The task was to find a crystal with a Young's modulus of 36 GPa, within 1 GPa, among 9 crystals that contain mercury. Calculations used PW91 in SIESTA 5.4.2, one crystal after another. The mean nearest-neighbour distance of every candidate was already known from earlier calculations. Here they are.

```
candidate         structure  mean nearest-neighbour distance (Å)
Hg2SeS                  R3m                               2.6252
MgHg2N2               P-3m1                               2.3264
CsHgF3     cubic perovskite                               2.5153
HgTe            zinc blende                               2.8750
CdHgS2                 P3m1                               2.5580
HgCdTe2                P3m1                               2.8463
HgCdSe2                P3m1                               2.6732
LiHg              CsCl type                               2.8239
Cs2CaHgF6             Fm-3m                               2.4661
```

The choice followed earlier results for crystals that contain mercury. In these, the Young's modulus was mostly lower where the mean nearest-neighbour distance was larger.

The first candidate was MgHg2N2. Its Young's modulus came out as 100 GPa. The result was above the target. We chose HgTe, whose mean nearest-neighbour distance was larger at 2.8750 Å. It gave 33 GPa. A straight line through the last two results put the target at a mean nearest-neighbour distance of about 2.8504 Å. Of the crystals left, HgCdTe2 came nearest, with 2.8463 Å. It gave 36 GPa. With 36 GPa, HgCdTe2 was close enough to 36 GPa. The search used three runs.